# Searching among single layers for a target electron affinity

The target is an electron affinity of 4.7 eV, within 0.1 eV, among 12 single layers. Calculations with PBE+D3(BJ) in Quantum ESPRESSO were done for one candidate at a time. Values of the band gap from earlier calculations are available for all the candidates and are listed in the table.

| candidate | band gap (eV) |
|---|---|
| Hg3B2O6 | 3.45 |
| BiSbI6 | 2.30 |
| Li4I2O | 4.49 |
| InBiSe3 | 0.65 |
| BN | 4.59 |
| GeAsSe | 1.90 |
| BSb | 0.32 |
| Bi4Te2Se3S | 0.84 |
| In8Se5S3 | 1.74 |
| SiP | 1.86 |
| In2Cd2O5 | 0.91 |
| BiIO | 1.60 |

In earlier results for single layers, the band gap and the electron affinity mostly move in opposite directions, with a larger band gap going with a smaller electron affinity, and this guided the choice.

The calculation for Li4I2O, the first candidate, gives 1.5 eV. The result falls short of the target, so BiIO was chosen for its smaller band gap (1.60 eV). It gives 4.7 eV. This is close enough to 4.7 eV to meet the tolerance, so this crystal is the one that was wanted.